This section identifies which of 10 crystals of space group I4/mmm has a volume per atom of 14.6 Å³, within 0.5 Å³. The volume per atom is calculated for one candidate at a time with PBE in the unnamed code. The following table gives the known mean atomic mass of every candidate.

| candidate | mean atomic mass (u) |
|---|---|
| Fe3Cl | 51 |
| Li2MoN2 | 28 |
| Y2HfF | 94 |
| ScPb2 | 153 |
| GaIn2P3 | 65 |
| Hf3Si2F | 102 |
| NaCl | 29 |
| In3Sb | 117 |
| Si2C | 23 |
| YbCr2Ge2 | 84 |

For crystals of space group I4/mmm, previous results show a larger volume per atom in most cases where the mean atomic mass is higher. This relation directs the search.

The search begins with YbCr2Ge2, whose volume per atom comes out as 17.6 Å³. A result above the target calls for a crystal with a lower mean atomic mass. The next candidate, GaIn2P3 (65 u), gives 20.0 Å³. With GaIn2P3, the result moves away from the target, which shows that the mean atomic mass is not all that counts. The search is continued. Since the result is too high, NaCl is chosen next for its lower mean atomic mass (29 u). Its calculation yields 23.1 Å³. For NaCl, the value departs from the target rather than approaching it. The mean atomic mass thus accounts for only part of the variation, and further candidates are needed. As the result exceeds the target, the next candidate has a lower mean atomic mass. This is Si2C, at 23 u, which gives 14.3 Å³. This crystal is therefore the one sought, and the search ends.